This page records a search among 9 crystals that contain tantalum for a density of states near the Fermi level of 0.342 states/eV per atom, within 0.020 states/eV per atom. Each candidate is calculated in turn with PBEsol in FLEUR. The crystal structures had been relaxed with r2SCAN before these calculations.

For each candidate, the mean atomic mass is known beforehand. These values are listed here.

```json
[
  {"candidate": "Ta3Ru", "structure": "Cmcm", "mean atomic mass (u)": 161},
  {"candidate": "HfTaGe2", "structure": "P4/mmm", "mean atomic mass (u)": 126},
  {"candidate": "TiTaNbAl5", "structure": "P4/mmm", "mean atomic mass (u)": 57},
  {"candidate": "TaAl3", "structure": "I4/mmm", "mean atomic mass (u)": 65},
  {"candidate": "HfTaSi2", "structure": "P4/mmm", "mean atomic mass (u)": 104},
  {"candidate": "Ta3Cr5", "structure": "P4/mmm", "mean atomic mass (u)": 100},
  {"candidate": "Ta3AgPtW3", "structure": "Pmmm", "mean atomic mass (u)": 175},
  {"candidate": "HfTaC2", "structure": "P4/mmm", "mean atomic mass (u)": 96},
  {"candidate": "TiTa3Mo4", "structure": "Cmm2", "mean atomic mass (u)": 122}
]
```

The candidates were chosen with the help of a trend seen in earlier results for crystals that contain tantalum: where the mean atomic mass is higher, the density of states near the Fermi level is mostly higher as well.

Ta3Ru is calculated first, and its density of states near the Fermi level comes out as 0.496 states/eV per atom.

Too high a value is found, so the search moves to a lower mean atomic mass. For HfTaGe2, with 126 u, 0.512 states/eV per atom is obtained.

For HfTaGe2, the value moved away from the target, contrary to the rule of thumb. The mean atomic mass is therefore not the only factor, and the search goes on. Since the value is too high, a lower mean atomic mass is looked for. Ta3Cr5 (100 u) is chosen and gives 0.612 states/eV per atom.

The rule of thumb is not followed by Ta3Cr5, whose result lies further from the target. Other factors than the mean atomic mass must play a part, and the search is continued. Since the value is too high, a lower mean atomic mass is looked for. TiTaNbAl5 (57 u) is chosen and gives 0.352 states/eV per atom.

This crystal matches the target of 0.342 states/eV per atom within the tolerance and is taken as the result of the search.